**Which strain along [010] under uniaxial stress puts the transverse strain of Cd4TeSe2S (Pmm2) where I want it**

Target for Cd4TeSe2S (Pmm2): a transverse strain of 0.500 %, within 0.070 %. I change the strain along [010] under uniaxial stress and calculate each setting with optB88-vdW in SIESTA. My runs have to be done at one of -2, -1, +1 and +2 %.

Starting at +2 %, I get -0.746 %.

The current value is too low, and a crystal that is stretched in one direction usually shrinks across it. That points me to +1 %, which came out at -0.372 %.

The last two runs, joined by a straight line, point to about -1.3 %. The closest I can take is -1 %, which gives 0.370 %.

Right direction, not far enough. Next is -2 %, further on, which gives 0.736 %.

No setting hits the target. -2 % and -1 % are neighbours, and 0.500 % lies between their results, but neither is within tolerance. The closest is -1 % with 0.370 %. A straight line between the two reaches 0.500 % at about -1.4 %.